Question: at which strain along [100] under uniaxial stress does the uniaxial stress of KLaTi2O6 (P4/mmm) reach 8.458 GPa, within 0.900 GPa? Calculations with LDA in GPAW 26.7.0 are used to find out. Calculations are limited to -3, -1.5, +1.5 and +3 %.

First run at -3 %: -10.334 GPa. More stretching needs more tensile stress. With the value too low, that points to -1.5 % as the next setting. Result: -4.914 GPa. On a linear estimate the target lies at about +2.2 %. The closest setting that can be run is +1.5 %: 4.366 GPa. Drawing a straight line through the two latest results points to roughly +2.8 %. At +3 %, the nearest setting, the value is 8.180 GPa. Target reached, and the search ends after four runs.